# Crystals that contain nickel: search for a crystal with the required mean nearest-neighbour distance

This record covers a search among 10 crystals that contain nickel for a mean nearest-neighbour distance of 2.383 Å within 0.020 Å. The mean nearest-neighbour distance of each candidate was calculated individually, using PET-OMat-S in UPET. The mean atomic mass was known for each candidate in advance:

| candidate | structure | mean atomic mass (u) |
|---|---|---|
| MnCo2Ni4Ru | Pmm2 | 63.58 |
| Ni7Sb | Fm-3m | 66.58 |
| ZnIn4NiO8 | F-43m | 50.81 |
| NiPd2IrGe2 | P-6m2 | 101.50 |
| NiSe | R3m | 68.83 |
| NiAu7 | Fm-3m | 179.69 |
| TiCoNiMo | F-43m | 65.36 |
| CoNi3 | P6_3/mmc | 58.75 |
| Mn2Fe3Ni4Pt3 | Pm | 91.45 |
| CoNiB2 | I-4m2 | 34.81 |

Previous results for crystals that contain nickel had shown that a higher mean atomic mass was mostly accompanied by a larger mean nearest-neighbour distance, and the next pick was based on this.

The search started with CoNiB2, which gave 1.937 Å. Since the value fell short of the target, NiPd2IrGe2 was chosen for its higher mean atomic mass of 101.50 u. The result was 2.520 Å. A straight-line estimate through the two latest results pointed to a mean atomic mass near 85.83 u. Among the candidates left, Mn2Fe3Ni4Pt3 (91.45 u) was closest. Its result was 2.518 Å. Since the value exceeded the target, NiSe was chosen for its lower mean atomic mass of 68.83 u. The result was 2.394 Å. This crystal satisfied the criterion, and the search was closed.